### The volume per atom of crystals that contain chlorine and the selection of a candidate

The question here is which of 13 crystals that contain chlorine has a volume per atom of 25.408 Å³, within 0.600 Å³. The volume per atom is calculated for one candidate at a time with PBEsol in VASP.

The following table gives the known mean atomic mass of every candidate.

```
candidate,mean atomic mass (u)
Na2PdBr3Cl (Amm2),61
Ba4Co2P3Cl3 (C2/m),72
Ag6HgCl8 (Fm-3m),75
In2BrCl (Amm2),86
LaSc2S4Cl (P4/mmm),49
CaCl2 (fluorite),37
LiScNCl (R3m),25
BaSrNCl (R3m),69
NbAlP2Cl2 (P2/m),42
Au2ICl (P3m1),139
Na2InH4ClO4 (P4/nmm),22
Cs2Sn2I3Cl3 (P-4m2),99
LiAgCl2 (R3m),46
```

As earlier results for crystals that contain chlorine show, those with a higher mean atomic mass tend to have a larger volume per atom, which serves as a guide in choosing candidates.

1. The first candidate is Ag6HgCl8, with a volume per atom of 21.552 Å³.
2. With the value too low, Cs2Sn2I3Cl3 follows, having a higher mean atomic mass of 99 u. It gives 40.302 Å³.
3. The last two results, joined by a straight line, point to a mean atomic mass of about 80 u. With 86 u, In2BrCl comes closest of the remaining candidates. Its result is 28.980 Å³.

After three runs, the search ends without a match. Going by the results so far and the rule that guided the search, the wanted crystal should have a mean atomic mass between 75 u and 86 u, yet none of the untried candidates falls in that range. The closest result was that of In2BrCl, with 28.980 Å³.